For ZrCoBi (half-Heusler), we look for the share of Bi replaced by Sb at which the mean nearest-neighbour distance equals 2.6376 Å within 0.0030 Å. Each run uses PBEsol in SIESTA 5.4.2. We can run the calculation only at 0, 25, 50, 75 and 100 %.

We start the search at 100 %, which gives 2.6096 Å.

The search begins at one end of the available settings. The result lies below the target, which points the search inward. The run with 50 % follows and gives 2.6276 Å.

Drawing a straight line through the last two results, we expect the target at about 22 %. The nearest setting we can use is 25 %, which yields 2.6358 Å.

The value falls within the tolerance, which concludes the search.